A crystal with a given ionisation energy among films that contain tellurium

The aim is to find, among 10 films that contain tellurium, one with an ionisation energy of 4.95 eV ± 0.02 eV. Candidates are calculated one by one with LDA in CP2K. Before these calculations, all structures had been relaxed with PBEsol.

The band gap of each candidate is known from earlier calculations:

| candidate | crystal structure | film | band gap (eV) |
|---|---|---|---|
| Pb5Te2Se2S(010) | R3m | 4.4 Å | 1.3 |
| Pb5Te2Se3(100) | C2/m | 19.1 Å | 0.6 |
| Ge3SnTe2Se2(010) | Cm | 8.2 Å | 0.6 |
| Pb2TeSe(110) | Pmc2_1 | 16.1 Å | 0.3 |
| Zn5TeSeS3(100) | Imm2 | 7.9 Å | 1.5 |
| InTlTe2(101) | I4/mcm | 8.1 Å | 0.8 |
| Pb5TeSe4(11-20) | R-3m | 4.4 Å | 1.3 |
| Zn2TeS(11-20) | P3m1 | 4.0 Å | 3.0 |
| InCuTe2(110) | I-42d | 8.7 Å | 0.7 |
| KAlTe2(101) | I4/mcm | 8.0 Å | 1.9 |

Among films that contain tellurium, earlier results link a larger band gap to a higher ionisation energy in most cases. We use this to choose.

First candidate: Pb2TeSe(110). Result: 4.80 eV. Too low. Next is InCuTe2(110), whose band gap is larger at 0.7 eV. The result is 4.86 eV. The value is below the target, so we pick a larger band gap. Pb5Te2Se2S(010) has 1.3 eV and gives 5.05 eV. Drawing a straight line through the last two results gives a band gap near 1.0 eV. Next is InTlTe2(101), with 0.8 eV. It gives 4.95 eV. That is within the tolerance, so this crystal is the one sought. The search took four runs.